We are looking for a crystal among 9 crystals of three elements whose band gap is 4.4 eV to within 0.1 eV. The band gap is calculated for one candidate after another, using HSE06 in VASP. Before these calculations, the structures had been relaxed with another method, PBEsol. Here are the candidates with their mean atomic mass, which is known in advance.

```
candidate     structure  mean atomic mass (u)
Ga2BAs3            P3m1                 62.50
HgTe4S             Pmmn                123.84
NiAsSe            P2_13                 70.86
YPtSb      half-Heusler                135.25
Hf3SiO8            Immm                 57.63
Zr3Hf3N8           R-3m                 65.80
Si3Pb3N8             R3                 58.42
Ga2HgS4              P1                 66.90
Pb3Te2Se         I4/mmm                159.30
```

For crystals of three elements, earlier results show that the mean atomic mass and the band gap mostly move in opposite directions, so that a higher mean atomic mass goes with a smaller band gap. We used this trend to pick the next candidate.

We start with Si3Pb3N8. Its band gap is 1.4 eV.

That lies below the target, so we move to Hf3SiO8, which has a lower mean atomic mass of 57.63 u. The calculation gives 4.4 eV.

That matches the target of 4.4 eV, and so this crystal is the one sought. The search took two runs in total.